UPET calculations with PET-MAD-S 1.6 guide the search. The target is a strain normal to the plane of -1.728 % for VW2CN2 (Cm), within 0.200 %. We vary the biaxial strain in the (010) plane. Only a fixed set of settings is available: -3, -1.5, +1.5 and +3 %.

At -3 % the calculation gives 2.004 %. Our current result is too high. Because a crystal that is stretched in a plane usually gets thinner across it, we choose -1.5 % next. That run gives 1.003 %.

The last two runs give a linear estimate of about +2.6 %. We choose +3 %, the closest setting, and find -1.765 %. This is close enough. We end the search here.

Each run from the steps above has one row in the table. The rows follow the order of the runs.

| strain (%) | normal strain (%) |
|---|---|
| -3 | 2.004 |
| -1.5 | 1.003 |
| 3 | -1.765 |